# Target density among crystals that contain carbon

Sought is a crystal among 13 crystals that contain carbon whose density is 10.69 g/cm³ (within 0.40 g/cm³). Candidates are calculated one after the other with HSE06, using the unnamed plane-wave code.

Known values of mean atomic mass for all candidates are given in the following table.

```
candidate            mean atomic mass (u)
HfTi3CN3 (Pm-3m)                     47.0
Hf2InC (R3m)                        121.0
Ta2W3C5 (P-6m2)                      97.3
Co2C (Pnnm)                          43.3
TaVC2 (R-3m)                         64.0
TaW2CN2 (Cm)                         98.1
NiC (Cmcm)                           35.4
Sn2C (antifluorite)                  83.1
ZrTiC2 (R-3m)                        40.8
ZrNb2CN2 (I4/mmm)                    52.8
Li2SeC2SN2 (Pm)                      22.1
TiMoSiC3 (P3m1)                      34.7
HfTaNbC3 (Imm2)                      81.4
```

Among crystals that contain carbon, a higher mean atomic mass has mostly been found together with a higher density in earlier results. The choice of the next candidate was guided by this.

For Co2C, the first candidate, a density of 8.31 g/cm³ is calculated. The result is below the target. TaVC2, whose mean atomic mass is higher (64.0 u), is calculated next, and 10.73 g/cm³ is obtained. Since the result lies within the tolerance of the target, the search among the crystals is ended here, after two runs.